Adjusting the biaxial strain in the (001) plane to set the mean nearest-neighbour distance of SnS2 (Fd-3m)

At which biaxial strain in the (001) plane does the mean nearest-neighbour distance of SnS2 (Fd-3m) reach 2.5919 Å, within 0.0009 Å? Calculations with PBE in Quantum ESPRESSO 7.5 answer this. Only a discrete set of settings can be examined here, namely 0, +0.75, +1.5 and +2.25 %.

We begin at 0 % and obtain 2.6035 Å. The first run used a setting at one end of the available range, and its value came out too high. Only the settings on one side of it therefore remain, and the next is +1.5 %, which gives 2.5913 Å. This lies within the tolerance of the target, so the search ends after two runs.